Among 12 crystals of three elements, we seek one whose mean nearest-neighbour distance is 2.597 Å, within 0.030 Å. Calculations with r2SCAN in VASP 6.6.1 check the candidates one at a time. The table below gives the mean atomic mass of each candidate, which is known in advance.

```
candidate          mean atomic mass (u)
W3Mo2Si10 (C2/m)                     68
SrCu2Sb2 (P4/nmm)                    92
SrPd2As2 (I4/mmm)                    90
TaVC2 (P4/mmm)                       64
Hf3Si3As8 (C2)                       87
TiNb2N3 (P4/mmm)                     46
HfGeO4 (Pmmn)                        53
HgSn5Se6 (C2/m)                     106
KTe2Se6 (R-3m)                       85
Ge3SnSe4 (Pmmm)                      82
YRhAs (I4_1md)                       89
Mg3Cu3P4 (P-43m)                     39
```

For crystals of three elements, earlier results point one way. When the mean atomic mass is higher, the mean nearest-neighbour distance is mostly larger too. That helps decide which candidate to try.

1. The first candidate is HfGeO4. Its mean nearest-neighbour distance comes out at 1.924 Å.
2. The result is below the target. We turn to a crystal with a higher mean atomic mass: SrCu2Sb2, at 92 u. Its result is 2.784 Å.
3. A linear estimate puts the ideal mean atomic mass at about 84 u. Among those left, KTe2Se6 is nearest with 85 u. It gives 2.705 Å.
4. To bring the value down, we need a lower mean atomic mass. Ge3SnSe4 has 82 u and gives 2.826 Å.
5. The rule of thumb fails for Ge3SnSe4. Its result lies further off. Clearly the mean atomic mass is not the only factor, so the search goes on. To bring the value down, we need a lower mean atomic mass. W3Mo2Si10 has 68 u and gives 2.585 Å.

The search ends with W3Mo2Si10. Its value of 2.585 Å matches the target of 2.597 Å.